## Tuning the mean nearest-neighbour distance of MgSc4ZnO8 (F-43m) by strain along [001] under uniaxial stress

The aim is to find the strain along [001] under uniaxial stress at which the mean nearest-neighbour distance of MgSc4ZnO8 (F-43m) reaches 2.0566 Å, within 0.0008 Å. Calculations with r2SCAN in VASP are used to answer this. Runs can be carried out at -2.4, -1.2, 0, +1.2 and +2.4 %, and at no other settings.

The search begins at 0 %, where the result is 2.0506 Å.

As the result is too low and stretching a crystal usually moves its atoms apart, the search moves to +2.4 %. That run gives 2.0562 Å. The result is close enough to the target value of 2.0566 Å, so the search ends after two runs.